**Searching crystals that contain gallium for a target lattice thermal conductivity at 300 K**

To find a crystal with a lattice thermal conductivity at 300 K of 15.8 W/(m K) (tolerance 2.0 W/(m K)) among 13 crystals that contain gallium, we calculated candidates individually with PBEsol in the unnamed code.

For each candidate, the table below lists the transverse speed of sound from earlier calculations.

```
candidate	transverse speed of sound (km/s)
AlGa4N5 (R3m)	4.4
Ga6SbP5 (P3m1)	3.1
GaIn4Sb2P3 (Imm2)	2.3
Al3Ga2InSb6 (P3m1)	2.3
GaCd2AgSe4 (I-42m)	1.7
GaAlAs2 (P3m1)	3.0
Mg2GaIn3O8 (R-3m)	3.3
Ga3In2Sb5 (R3m)	2.1
AlGa4As2P3 (R3m)	3.3
Al2GaIn2Sb5 (R3m)	2.2
Al2Ga2SbAs3 (Amm2)	2.8
GaB2SbAs2 (P3m1)	3.5
Ga2In4As3P3 (P3m1)	2.5
```

Earlier results for crystals that contain gallium show that those with a higher transverse speed of sound mostly have a higher lattice thermal conductivity at 300 K, and this trend guided the choice of candidates.

With Al2Ga2SbAs3 as the first candidate, the lattice thermal conductivity at 300 K is 24.0 W/(m K). Next, Ga2In4As3P3 was chosen for its lower transverse speed of sound of 2.5 km/s, since the previous value was too high. It yields 14.9 W/(m K). Accordingly, this is the crystal being sought, found after two runs.